The aim is to find the biaxial strain in the (11-20) plane at which SiGe (wurtzite) has an in-plane stress of −2.094 GPa, to within 0.500 GPa. Calculations were carried out with PBEsol in VASP 6.6.1. Only the following settings can be computed: -2.4, -1.2, +1.2 and +2.4 %.

The value obtained at +1.2 %, the starting point, is 2.218 GPa. So far the value is too high. It is known that more stretching needs more tensile stress. The search therefore continues with −2.4 %, and the result is −4.735 GPa. According to a straight line through the last two values, the target should be met at roughly −1.0 %. The run at −1.2 %, the nearest setting available, gives −2.385 GPa. This result is close enough to the target, within the stated tolerance, and the search ends at this point.